The aim is to find the share of Se replaced by S that gives Cd4TeSe3 (Cm) a formation energy of -0.6986 eV/atom, within 0.0006 eV/atom. This is worked out with a series of calculations using r2SCAN in VASP. Only 0, 33.3, 66.7 and 100 % are available as settings for the runs.

We start at 100 % and get -0.7036 eV/atom.

The opening run sat at one end of the range of settings, and its value was too low. With only one direction left to explore, we move to 66.7 %, which produces -0.6983 eV/atom. With this result inside the tolerance, the search is complete after two runs.